# Searching among crystals with the half-Heusler structure for a given entropy at 298 K

Among 14 crystals with the half-Heusler structure, which one has an entropy at 298 K equal to 35.58 J/(K·mol of atoms), to within 0.70 J/(K·mol of atoms)? We answer this by calculating the entropy at 298 K of candidates in turn, using PET-OMAD-S in UPET 0.3.1.

We start from the following table, which gives the known mean atomic mass of each candidate.

```
candidate  mean atomic mass (u)
NiSiGe                     53.1
LiCdAs                     64.8
VCoSi                      46.0
LiGaGe                     49.8
MgAgSn                     83.6
HfNiSi                     88.4
LiAlSn                     50.9
AlCuAg                     66.1
LiMgP                      20.7
MgAgSb                     84.6
TiNiGe                     59.7
TiNiSi                     44.9
ScPdSb                     91.0
CaMgGe                     45.7
```

Among crystals with the half-Heusler structure, a higher mean atomic mass has mostly gone with a higher entropy at 298 K in earlier results, and this guides which candidate to try.

Take LiAlSn first. Its calculated entropy at 298 K is 30.58 J/(K·mol of atoms).

To bring the value up, we move to AlCuAg, whose mean atomic mass of 66.1 u is higher. Its result is 36.33 J/(K·mol of atoms).

A linear estimate from the last two results points to a mean atomic mass of roughly 64.1 u. Among those not yet tried, LiCdAs lies nearest with 64.8 u, and we obtain 35.10 J/(K·mol of atoms).

This is the crystal we were looking for, so the search ends here.